Finding the biaxial strain in the (001) plane that gives SnSiO4 (I4_1md) a wanted density

The task: find the biaxial strain in the (001) plane at which SnSiO4 (I4_1md) has a density of 6.01 g/cm³, to within 0.02 g/cm³. Each run is a PBEsol calculation in VASP 6.6.1. Keep in mind that runs can be done at -2.4, -1.2, 0, +1.2 and +2.4 % and nowhere in between.

At 0 %, the first result is 5.81 g/cm³. Because stretching a crystal usually lowers its density, a value that is too low points to -1.2 %. That run gives 5.91 g/cm³. Draw a straight line through the last two results: it hits the target near -2.4 %. The nearest setting we can use is -2.4 %, and it gives 6.01 g/cm³. This meets the target within the tolerance, and the search ends.